At which pressure does the volume per atom of CuSbTe2 (R3m) reach 24.412 Å³, within 0.300 Å³? I answer this with PBE calculations in VASP. You can choose among 0, 2, 4 and 6 GPa, since these are the settings at which runs can be done.

I start at 0 GPa and get 32.586 Å³.

The current result is too high. I use the fact that pressure lowers the volume per atom to choose the side, and run 4 GPa. The result is 24.492 Å³.

The result lies within the tolerance, so I am done after two runs.